We search 14 crystals that contain indium for a crystal with a shear modulus of 122.0 GPa, accepting deviations up to 4.0 GPa. Each candidate is calculated separately with PET-OMat-S in UPET 0.3.1.

The table below gives, for each candidate, the volume per atom obtained in earlier calculations.

\begin{tabular}{lr}
\hline
candidate & volume per atom (Å³) \\
\hline
TaInCoRu (P4mm) & 15.747 \\
Sc2AlInN4 (Cmmm) & 11.170 \\
In2Ni2Pd (P3m1) & 16.934 \\
AlGa3In4As8 (I-4m2) & 26.603 \\
AlIn2P3 (P3m1) & 24.452 \\
Mn3In2Re3C2 (Pmmm) & 13.576 \\
Al2In3As4P (Cm) & 26.324 \\
GaInSb2 (P3m1) & 33.356 \\
In6Sb5As (Cm) & 35.348 \\
AlGaIn3Sb5 (R3m) & 33.948 \\
Al4In3As4P3 (R3m) & 24.718 \\
Al2In3AsP4 (R3m) & 24.628 \\
InCu2Ag (P-3m1) & 16.584 \\
InAlN2 (P4/mmm) & 11.020 \\
\hline
\end{tabular}

For crystals that contain indium, earlier results indicate that a larger volume per atom mostly comes with a lower shear modulus, so the next candidate is picked accordingly.

1. The calculation for In6Sb5As, the first candidate, yields 18.2 GPa.
2. To raise the value toward the target, a crystal with a smaller volume per atom is chosen next: Mn3In2Re3C2, at 13.576 Å³, which gives 81.5 GPa.
3. Because the last result is too low, we move to InAlN2, whose volume per atom of 11.020 Å³ is smaller. The calculation yields 121.3 GPa.

With this value inside the tolerance, the crystal sought has been found, and the search ends after three runs.